This search looks for the biaxial strain in the (001) plane that gives Ge2BiSb3Te8 (Pm) an in-plane stress of -1.4 GPa, within 0.1 GPa. Each run is a calculation with rev-vdW-DF2 in VASP 6.6.1. Runs were possible at a fixed set of values, namely -2, -1, +1 and +2 %.

A first run at +2 % returns 1.3 GPa. A known effect guides the next step: more stretching needs more tensile stress. The value so far is too high. So the search moves to +1 %. That run gives 0.7 GPa. Drawing a straight line through the last two results points to about -2.5 %. The closest setting we can use is -2 %. It gives -1.5 GPa. That counts as a match for -1.4 GPa. The search stops after three runs.